## Dependence of the mean nearest-neighbour distance of CaCN2 (R-3m) on biaxial strain in the (0001) plane

At which biaxial strain in the (0001) plane does CaCN2 (R-3m) reach a mean nearest-neighbour distance of 1.5415 Å, within 0.0004 Å? This is determined by calculations with r2SCAN in GPAW 26.7.0. Calculations are available only at -0.8, 0, +0.8 and +1.6 %.

Starting value: 1.5361 Å at 0 %. The current value is too low. Since stretching a crystal usually moves its atoms apart, the next setting is +1.6 %, which gives 1.5415 Å. With 1.5415 Å at +1.6 %, the target of 1.5415 Å is met after two runs.